## Locating a crystal with a set longitudinal speed of sound among crystals of three elements

Which of 13 crystals of three elements has a longitudinal speed of sound of 2.363 km/s, within 0.200 km/s? Candidates are run in turn with MACE-MPA-0 in MACE.

Starting point: mean nearest-neighbour distance per candidate, from earlier calculations.

```
candidate,mean nearest-neighbour distance (Å)
Ni2CuSn (Pmm2),2.6108
NiIrSi4 (P4/mmm),2.3895
ZrPdSi (P-62m),2.6155
Zr3TaSi4 (Pm),2.5613
CoRuMo2 (P4/mmm),2.6600
Al2InSb3 (P3m1),2.7084
Ge4SnPb3 (P-43m),2.7083
TiNb4N5 (I4/mmm),2.1534
ZnCoTe2 (P-4m2),2.5623
Ti2SiGe (P2_1/c),2.4912
LaMoGe3 (P6_3/mmc),2.7010
TlAg3Se2 (C2/m),2.7681
Ni2PdPt (P4/mmm),2.6301
```

In earlier results for crystals of three elements, mean nearest-neighbour distances and longitudinal speeds of sound mostly moved in opposite directions: a larger mean nearest-neighbour distance, a lower longitudinal speed of sound. This trend guides the selection here. First candidate: CoRuMo2. Calculated longitudinal speed of sound: 6.057 km/s. The result is too high. TlAg3Se2, with a larger mean nearest-neighbour distance (2.7681 Å), follows and gives 2.371 km/s. This crystal meets the target, and no further candidates need to be checked.